Using SevenNet-0 in SevenNet 0.13.0, we compute the shear modulus of 11 crystals of space group I4/mmm one by one until a candidate reaches 21 GPa within 3 GPa. Earlier calculations provide the volume per atom of each candidate, listed in the following table.

\begin{tabular}{lr}
\hline
candidate & volume per atom (Å³) \\
\hline
Hf2TiC3 & 11.883 \\
Nb2Se5 & 40.893 \\
YInN2 & 14.019 \\
Ba4Zr2TiNbO12 & 14.585 \\
Na2Li2I2O & 22.782 \\
Cd3Br4F2 & 31.412 \\
Ba2CaNb4PbO12 & 13.945 \\
CaZn2O3 & 11.524 \\
Nb4CN2 & 12.463 \\
Sr4As2O & 28.020 \\
Zr2NbO6 & 11.096 \\
\hline
\end{tabular}

The choice of candidates follows a trend seen in earlier results for crystals of space group I4/mmm. In these, a larger volume per atom usually comes with a lower shear modulus.

For Nb4CN2, the first candidate, the calculation gives 78 GPa. A larger volume per atom should lower the result, so we calculate Sr4As2O, with 28.020 Å³, and find 19 GPa. This makes it the crystal sought, and the search stops here.